I used r2SCAN+rVV10 in VASP to find which of 11 point defects in crystals that contain niobium reaches a change in volume per atom of 2.47 %. The tolerance was 0.10 %, and each run covered one candidate. From earlier calculations we have the distance to the site's neighbours for each candidate:

| candidate | crystal structure | defect | mean distance to neighbours (Å) |
|---|---|---|---|
| NbMnBr6 | P-31m | 16.7% S | 2.389 |
| NbWSiC | Pmm2 | 25% N | 2.203 |
| NbMoSe3S | P3m1 | In-doped, cell of 36 atoms | 2.753 |
| NbWSe4 | P-3m1 | 16.7% Bi | 2.843 |
| NbW3S8 | Imm2 | 12.5% Cl | 2.489 |
| TaNbAsP | Pmm2 | 25% Ti | 2.546 |
| Nb6As5P | C2 | Ge-doped, cell of 36 atoms | 2.644 |
| Ta3Nb2C5 | C2/m | 16.7% W | 2.218 |
| TaNb3As2P2 | Cm | 25% S | 2.555 |
| Hf2Nb2Mo2C5 | Cm | 25% W | 2.170 |
| NbMo3S8 | Pmm2 | Sb-doped, cell of 24 atoms | 2.831 |

The choice was guided by earlier results for point defects in crystals that contain niobium. In those, a larger distance to the site's neighbours mostly came with a larger change in volume per atom. NbMnBr6 with 16.7% S came first. Its change in volume per atom is -1.31 %. The result is below the target. I moved to a crystal with a larger distance to the site's neighbours, NbWSe4 with 16.7% Bi with 2.843 Å. It comes out at 2.47 %. So NbWSe4 with 16.7% Bi fits, with a result of 2.47 %. I needed two runs to get there.